Which of 10 crystals that contain lead has a minimum direct gap of 0.93 eV, within 0.06 eV? The minimum direct gap is calculated with PBE in Quantum ESPRESSO, one candidate at a time. Earlier calculations provide the following formation energy for the candidates.

```
candidate            formation energy (eV/atom)
Ag2PbO2 (C2/c)                          -0.5375
YGaPbO4 (I4mm)                          -2.0956
Ta2PbAs2O9 (I4/mmm)                     -1.8258
PbTiO3 (R3m)                            -2.3064
CaPbO2 (Pmma)                           -1.9094
Si2PbN4 (Cc)                            -0.1101
CdPbTe2 (P3m1)                          -0.3207
HfPbO3 (P4mm)                           -2.5067
ZrHf2Pb3O9 (Pm)                         -2.5268
Sr2HfPbO6 (Amm2)                        -2.4683
```

In earlier results for crystals that contain lead, the formation energy and the minimum direct gap mostly move in opposite directions: a higher formation energy comes with a smaller minimum direct gap. The search uses this. The search starts with HfPbO3, which gives 2.68 eV. Since the value is too high, the search moves to a higher formation energy. Si2PbN4, with -0.1101 eV/atom, gives 0.97 eV. This is the crystal sought. The search ends after two runs.